# Solution: choosing the strain along [100] under uniaxial stress that gives Cu2ZnSnS4 (I-4) its wanted volume per atom

The task is to find the strain along [100] under uniaxial stress at which Cu2ZnSnS4 (I-4) has a volume per atom of 19.748 Å³, within 0.009 Å³. The runs use revPBE+D3(BJ) in SIESTA 5.4.2. Runs can be done only at 0, +1.5, +3 and +4.5 %.

At 0 %, the first run gives 19.722 Å³.

So far the result is too low, and stretching a crystal usually gives it more volume. This points to +3 % as the next setting. It gives 19.813 Å³.

A straight line through the last two runs reaches the target at about +0.9 %. The nearest available setting is +1.5 %, which gives 19.767 Å³.

Between the neighbouring settings 0 % and +1.5 % the result passes the target of 19.748 Å³, yet both miss the tolerance. So the search ends without a match. +1.5 % comes closest with 19.767 Å³, and a straight line between the two points gives about +0.9 % for the target.

Below is a summary of all runs, kept in the order in which they were performed.

```
strain (%),volume per atom (Å³)
0,19.722
3,19.813
1.5,19.767
```